# Finding the biaxial strain in the (001) plane that gives SiGe2 (I-4m2) a wanted mean nearest-neighbour distance

The task: find the biaxial strain in the (001) plane at which SiGe2 (I-4m2) has a mean nearest-neighbour distance of 2.411 Å, to within 0.002 Å. Each run is an r2SCAN calculation in GPAW. Only the settings -1, 0, +1 and +2 % are available for runs.

Start with 0 %: the result is 2.417 Å.

The current value is too high. Since stretching a crystal usually moves its atoms apart, we choose −1 %, and the result is 2.407 Å.

No setting hits the target. The neighbours −1 % and 0 % give results on either side of 2.411 Å, but neither is within the tolerance. The closer one is −1 %, with 2.407 Å. A straight line between the two reaches 2.411 Å at about −0.6 %.